The strain along [010] under uniaxial stress that gives Si2GeN4 (Pm) a chosen density

At what strain along [010] under uniaxial stress does Si2GeN4 (Pm) have a density of 3.92 g/cm³, within 0.01 g/cm³? PET-OMAD-S runs in UPET are used to find out. Runs are possible only at -3, -1.5, 0, +1.5 and +3 %.

At 0 %, the first result is 3.96 g/cm³.
The value so far is too high. Since stretching a crystal usually lowers its density, the next setting is +1.5 %. It gives 3.92 g/cm³.
That is within the tolerance of the target, so the search ends.